**Finding the share of Si replaced by Sn at which Si (diamond) reaches a target volume per atom**

The aim of this numerical experiment is to find the share of Si replaced by Sn at which the volume per atom of Si (diamond) reaches 31.81 Å³, within 0.80 Å³, using PBEsol calculations in CP2K. Within the present set of calculations, the setting can take only the values 0, 12.5, 62.5, 75 and 100 %, and values in between are not accessible.

The first run, at 0 %, gives 20.26 Å³.

The extreme setting used in the first run produced a value that was too low, which leaves only one side of the range open. The run with 62.5 % follows and gives 30.12 Å³.

From a straight line through the last two points, the target should lie at about 73 %. The closest setting that can be used is 75 %, which yields 32.27 Å³.

Since this falls inside the tolerance, the search ends, after three runs in total.